## Volume per atom across crystals of space group C222_1: search for a target value

This search looks for a crystal with a volume per atom of 34.40 Å³, within 0.30 Å³, among 8 crystals of space group C222_1. Each candidate in turn gets a PBEsol calculation in the unnamed code.

The mean atomic mass of each candidate is already known and appears in the table below.

| candidate | mean atomic mass (u) |
|---|---|
| SiGe2 | 58 |
| NaLiAl2Se4 | 50 |
| GaPO4 | 27 |
| AlB2Sb3 | 69 |
| SiS2 | 31 |
| SnSe2 | 92 |
| AlGa2AsP2 | 51 |
| AlGa2Sb2As | 81 |

The choice follows a trend in earlier results for crystals of space group C222_1: where the mean atomic mass is higher, the volume per atom is mostly larger as well.

A calculation on AlB2Sb3 opens the search and returns 21.25 Å³. The result lies below the target. We move to a higher mean atomic mass and take SnSe2 (92 u), which yields 34.23 Å³. This crystal is the one the search looks for, so the search ends here.